Target: a formation energy of -0.654 eV/atom ± 0.030 eV/atom, sought among 11 crystals of space group P3m1. Each candidate is a separate SevenNet-0+D3(BJ) calculation in SevenNet.

For each candidate, the volume per atom is already known from earlier calculations and is given here.

| candidate | volume per atom (Å³) |
|---|---|
| In4TeSe2S | 30.02 |
| Al2AsP | 21.47 |
| AlGa3Sb2As2 | 25.52 |
| Al4TeSeS2 | 23.98 |
| Mg2ZnCdS4 | 22.26 |
| LaNdO3 | 15.79 |
| Al3Ga5Se6S2 | 24.04 |
| In4TeSeS2 | 28.72 |
| ZnCdO2 | 14.28 |
| MgHgTe2 | 34.09 |
| YScInN3 | 12.68 |

For crystals of space group P3m1, earlier results link a larger volume per atom to a higher formation energy in most cases, so candidates were chosen with this in mind. First candidate: In4TeSe2S, -0.446 eV/atom. As the result exceeds the target, the next candidate has a smaller volume per atom. In4TeSeS2 (28.72 Å³) yields -0.465 eV/atom. On a linear estimate the target corresponds to a volume per atom of about 15.79 Å³. Among those left, LaNdO3 lies closest with 15.79 Å³. Its result is -3.506 eV/atom. Taking the last two results as points on a straight line places the target at a volume per atom near 27.92 Å³. With 25.52 Å³, AlGa3Sb2As2 is the nearest remaining candidate. It gives -0.203 eV/atom. Draw a straight line through the last two results. It reaches the target near a volume per atom of 24.19 Å³. The closest remaining candidate is Al3Ga5Se6S2 (24.04 Å³), and it gives -0.652 eV/atom. That matches -0.654 eV/atom closely enough, so the search stops after five runs.